Using VASP 6.6.1 with r2SCAN+D3(BJ), we search for the biaxial strain in the (100) plane giving ZrHf3Se8 (C2/m) a band gap of 0.437 eV, within 0.020 eV. Any run has to use one of -2, -1, 0, +1 and +2 %.

At +2 %, the first result is 0.792 eV.

Because the first run already sat at one end of the range and came out too high, the search can only move to one side. With +1 %, the result is 0.769 eV.

Still short of the target, though in the right direction, we continue to 0 % and get 0.743 eV.

Not far enough yet. The next run, at -1 %, yields 0.603 eV.

Next, a linear estimate: about -2.2 %. The nearest available setting is -2 %, and it gives 0.446 eV.

The target of 0.437 eV is thus met within the tolerance after five runs.